I looked for the biaxial strain in the (0001) plane at which the density of SiGe (P-6m2) comes to 3.910 g/cm³, within 0.020 g/cm³, using PBEsol in Quantum ESPRESSO. We can only run the calculations at 0, +1.2, +2.4 and +3.6 %.

I started at 0 %, which gives 3.942 g/cm³. The value so far is too high. Since stretching a crystal usually lowers its density, the next run was +2.4 %, which gave 3.784 g/cm³.

The results at 0 % and +2.4 % bracket the target. At +1.2 %, between them, the value is 3.861 g/cm³. No setting reaches the target of 3.910 g/cm³ within the tolerance. The target lies between the results for 0 % and +1.2 %, which are neighbouring settings, but neither result is close enough. The closest is 0 %, at 3.942 g/cm³. A straight line between the two results reaches 3.910 g/cm³ at about +0.5 %.